The aim is to find the thickness of a film with (110) faces at which the mean nearest-neighbour distance of HfCoSi (half-Heusler) reaches 2.413 Å, within 0.005 Å, using PBE calculations in Quantum ESPRESSO 7.5. The available settings are 4.1, 6.1, 8.2 and 10.2 Å, and runs at settings in between are not possible.

At 8.2 Å, the first result is 2.378 Å. The result lies below the target. To find out which way to move, a second run is made at 10.2 Å, giving 2.410 Å. With this result inside the tolerance, no further runs are needed.